We want the band gap of SiC (zinc blende) to equal 2.86 eV, within 0.03 eV. The setting we vary is the thickness of a hydrogen-capped film with (110) faces. Each run is an r2SCAN calculation in VASP 6.6.1. Only the following settings can be chosen for a run: 4.6, 6.2, 7.7 and 9.2 Å.

At 4.6 Å, the first calculation yields 3.11 eV. The first run sat at one end of the range of settings, and its result came out too high. That leaves settings on one side only. The next run, at 6.2 Å, gives 2.87 eV. This value lies within the tolerance. The search ends after two runs.